The task was to determine at which biaxial strain in the (100) plane YSc2N3 (P4/mmm) has a mean nearest-neighbour distance of 2.2374 Å to within 0.0020 Å. I answered it with PET-MAD-S 1.6 runs in UPET. The available settings are limited to -1.5, -0.75, 0, +0.75 and +1.5 %, and I have no runs at any other value.

I started at -0.75 % and obtained 2.2461 Å. So far the result is too high. It is known that stretching a crystal usually moves its atoms apart. On that basis I continued with -1.5 %, which gave 2.2361 Å.

The result lies within the tolerance of the target, so no further runs are needed. By interpolation between the runs, the value would equal 2.2374 Å at about -1.402 %.